Out of 15 crystals that contain calcium, we want the one with an elastic constant C11 of 28.20 GPa, within 3.00 GPa. Calculations use r2SCAN in GPAW 26.7.0 and treat one candidate at a time. Before starting, it helps to collect what earlier calculations tell us about the volume per atom of each candidate:

```
candidate              volume per atom (Å³)
Ca3AsBr3 (Pm-3m)                       29.8
Ca2Si (antifluorite)                   30.7
CaMgGe (half-Heusler)                  25.8
CaPb3 (Cu3Au type)                     29.6
CaSe (rock salt)                       26.2
CaCl2 (fluorite)                       25.0
Ca2Ge (antifluorite)                   30.9
CaTe (zinc blende)                     44.5
Ca3AsI3 (Pm-3m)                        34.6
CaC2 (I4/mmm)                          16.0
Ca2LiIn (Heusler)                      28.7
CaSn3 (Cu3Au type)                     26.6
Ca2LiTl (Heusler)                      28.4
CaPd2 (cubic Laves)                    18.9
CaIn3 (Cu3Au type)                     25.5
```

Previous results for crystals that contain calcium indicate that the elastic constant C11 is mostly lower when the volume per atom is larger. That helps us choose among the candidates.

For CaMgGe, the first crystal we calculate, the elastic constant C11 is 103.63 GPa. The value exceeds the target. Next is CaTe, with a larger volume per atom, namely 44.5 Å³. The calculation gives 29.57 GPa. The search ends here, since this is the crystal we wanted.